Target: a lattice parameter a of 3.1933 Å for Al2In2SbN3 (P3m1), within 0.0009 Å. Setting: pressure. Method: r2SCAN+D3(BJ) in VASP. Calculations are available only at 0, 0.5, 1 and 2 GPa.

The first run, at 0.5 GPa, gives 3.2067 Å. The value so far is too high. Since pressure usually shortens the lattice parameters, the next run uses 1 GPa. It gives 3.2024 Å. A linear estimate from the last two runs gives about 2.06 GPa. We run at 2 GPa, the closest setting, and obtain 3.1932 Å. The result lies within the tolerance. The search ends after three runs.